The task here is to find, among 9 films with (110) faces, a crystal whose surface energy is 0.990 J/m² within 0.050 J/m². Each candidate is calculated in turn with PBEsol in VASP.

For each candidate, the mean nearest-neighbour distance is already known from earlier calculations, and we list it below.

| candidate | crystal structure | film | mean nearest-neighbour distance (Å) |
|---|---|---|---|
| LuSe(110) | rock salt | 7.8 Å | 2.7389 |
| CuAu(110) | P4/mmm | 4.0 Å | 2.6134 |
| LuNiSb(110) | half-Heusler | 8.7 Å | 2.5916 |
| TiTaNbC3(110) | I4mm | 6.6 Å | 2.1224 |
| GeBiTe2(110) | P2/m | 6.2 Å | 2.7798 |
| MgAg(110) | CsCl type | 11.6 Å | 2.8128 |
| GaSb(110) | zinc blende | 6.5 Å | 2.6466 |
| TiPdSi2(110) | Pmc2_1 | 8.8 Å | 2.4537 |
| WSi2(110) | I4/mmm | 11.4 Å | 2.5361 |

The search is guided by a trend seen in earlier results for films with (110) faces, namely that those with a larger mean nearest-neighbour distance mostly have a lower surface energy.

Our first calculation is for TiTaNbC3(110), and the result is 1.721 J/m². We are above the target, so a crystal with a larger mean nearest-neighbour distance comes next. For TiPdSi2(110), with 2.4537 Å, the value is 1.233 J/m². A straight line through the last two results puts the target at a mean nearest-neighbour distance of about 2.6187 Å. Of the candidates left, CuAu(110) comes nearest, at 2.6134 Å, and it gives 1.416 J/m². Here the rule of thumb fails, since CuAu(110) lies further from the target than before. Other factors besides the mean nearest-neighbour distance play a part, and the search continues. Since the value is too high, we choose LuSe(110), which has a larger mean nearest-neighbour distance of 2.7389 Å. The calculation yields 0.955 J/m². This crystal therefore meets the target of 0.990 J/m² within the tolerance, and the search ends after four runs.